Let's search 11 crystals of space group I-42m for one whose volume per atom comes to 23.91 Å³, within 0.80 Å³, calculating one candidate at a time with PET-MAD-S 1.6+D3(BJ) in UPET.

What we have to start with is the mean atomic mass of each one:

| candidate | mean atomic mass (u) |
|---|---|
| MgAg2SnTe4 | 109 |
| CdCu2SnSe4 | 84 |
| Li2GaInS4 | 41 |
| SrTi2PbO6 | 49 |
| Ga2HgS4 | 67 |
| AlCd2AgTe4 | 109 |
| GaCd2CuS4 | 61 |
| Al2GaBN4 | 24 |
| CdCu2SnTe4 | 109 |
| ZnAl2Se4 | 62 |
| CdAg2SiTe4 | 108 |

We can lean on earlier results here. For crystals of space group I-42m, a higher mean atomic mass mostly comes with a larger volume per atom.

We start with CdAg2SiTe4, whose volume per atom comes out as 31.01 Å³.

That is too high, so a crystal with a lower mean atomic mass comes next: CdCu2SnSe4, with a mean atomic mass of 84 u. It gives 24.14 Å³.

So this is the crystal we were looking for.